# Matching a chosen elastic constant C44 within crystals that contain oxygen

We are looking for a crystal with an elastic constant C44 of 73.49 GPa, give or take 3.00 GPa, among 10 crystals that contain oxygen. Each candidate is calculated in turn with PBE+D3, using SIESTA. Values of mean nearest-neighbour distance already calculated for the candidates:

```
candidate  structure  mean nearest-neighbour distance (Å)
SnO2        P4_2/mnm                                 2.11
GeO2        P4_2/mnm                                 1.91
LiAuO         I4/mmm                                 1.98
Sb2IBrO2        P4mm                                 2.62
Bi2IBrO2        P4mm                                 2.69
Zn3CdO4         P3m1                                 2.01
LiBiO3          R-3c                                 1.96
CdSnO3           R32                                 2.15
ZnO         wurtzite                                 2.00
Ba2ZnHgO4     P4/mmm                                 2.19
```

Earlier results for crystals that contain oxygen show that those with a larger mean nearest-neighbour distance mostly have a lower elastic constant C44, which guides the choice here.

The calculation for GeO2, the first candidate, gives 113.68 GPa. Since that is too high, CdSnO3 is run next for its larger mean nearest-neighbour distance (2.15 Å). It gives 48.95 GPa. By a linear estimate the target sits at a mean nearest-neighbour distance of about 2.06 Å, so the next candidate is SnO2, with 2.11 Å, the nearest of those left. Result: 75.00 GPa. That matches the target of 73.49 GPa. Search closed after three runs.